This search goes through 8 crystals that contain chromium to find one with a maximum zone-centre phonon frequency without LO shift of 491.33 cm⁻¹, within 9.00 cm⁻¹. Candidates are calculated one by one with LDA, using GPAW.

The following table gives the mean nearest-neighbour distance of the candidates, taken from earlier calculations.

```
candidate	mean nearest-neighbour distance (Å)
CrMoS4 (P-6m2)	2.32
MnCrGe2 (Heusler)	2.52
CrC (rock salt)	2.00
MnCrGa2 (Heusler)	2.53
MnCrAl2 (Heusler)	2.53
Ti2MnCr (Heusler)	2.54
CrSi2 (P6_222)	2.44
CrAgTeSe (R3m)	2.58
```

For crystals that contain chromium, earlier results give a useful rule: when the mean nearest-neighbour distance is larger, the maximum zone-centre phonon frequency without LO shift is mostly lower. The choice below follows this rule.

First, CrMoS4 is calculated. The result is a maximum zone-centre phonon frequency without LO shift of 510.45 cm⁻¹.

Too high. Following the rule of thumb, we pick MnCrGe2, with a larger mean nearest-neighbour distance of 2.52 Å. The result is 232.80 cm⁻¹.

This is too low, so the next candidate should have a smaller mean nearest-neighbour distance. We take CrSi2, whose mean nearest-neighbour distance is 2.44 Å. It gives 487.87 cm⁻¹.

This crystal meets the target of 491.33 cm⁻¹ within the tolerance. The search ends here, after three runs.